Among 13 crystals of space group Imm2 that contain oxygen, the task is to find a crystal whose band gap is 3.932 eV to within 0.200 eV. The band gap is calculated with PBEsol, in VASP, candidate by candidate.

Earlier calculations give the following formation energy for each candidate.

| candidate | formation energy (eV/atom) |
|---|---|
| SrRu2SnO6 | −1.484 |
| BaSrZr2O6 | −3.394 |
| KYCoO3 | −2.012 |
| SrCuPbO3 | −1.542 |
| Si2SnCO8 | −1.812 |
| BaTi2SnO6 | −2.797 |
| BaSrZnO3 | −2.213 |
| Zn2CoO3 | −1.173 |
| BaCaHf2O6 | −3.460 |
| BaSrTi2O6 | −3.244 |
| BaSrHf2O6 | −3.506 |
| Nb2Sn2Pb4O13 | −1.946 |
| Zn4CuO5 | −1.244 |

Earlier results for crystals of space group Imm2 that contain oxygen show that those with a higher formation energy mostly have a smaller band gap, which guides the choice.

1. First comes BaSrZr2O6. Its band gap is 3.490 eV.
2. That is too low. The next candidate has a lower formation energy: BaSrHf2O6 (−3.506 eV/atom), which gives 3.861 eV.

This crystal is the one sought, and the search ends.